Determination of the biaxial strain in the (100) plane at which ZrPtS4 (P2/m) attains a target strain normal to the plane

The biaxial strain in the (100) plane at which the strain normal to the plane of ZrPtS4 (P2/m) reaches −0.7 %, within 0.1 %, was sought by calculations at the r2SCAN+D3(BJ)-ATM level with the unnamed code. For this search, computations are limited to the settings -1.6, -0.8, +0.8 and +1.6 %.

At +1.6 %, a value of −1.4 % was obtained in the first run. So far the result is too low. It is known that a crystal that is stretched in a plane usually gets thinner across it. Accordingly, +0.8 % is chosen as the next setting, and −0.7 % is obtained. The target of −0.7 % is thus met within the tolerance, and the search is ended after two runs.